To find the strain along [010] under uniaxial stress at which CsGaS2 (C2/c) has a mean nearest-neighbour distance of 2.6698 Å (within 0.0007 Å), I ran a series of PBE calculations with GPAW. We can run the calculation at -1, -0.5, 0, +0.5 and +1 % and at no other setting.

The search begins at −1 %, which gives 2.6678 Å. The value so far is too low, and since stretching a crystal usually moves its atoms apart, the next setting to try is 0 %, which gives 2.6748 Å. A straight line through the last two runs reaches the target at about −0.71 %. The nearest available setting is −0.5 %, which gives 2.6712 Å. The target of 2.6698 Å lies between the results for −1 % and −0.5 %, which are neighbouring settings, but neither result is within the tolerance. The closest is −0.5 % at 2.6712 Å, and a straight line between the two results would reach the target at about −0.71 %.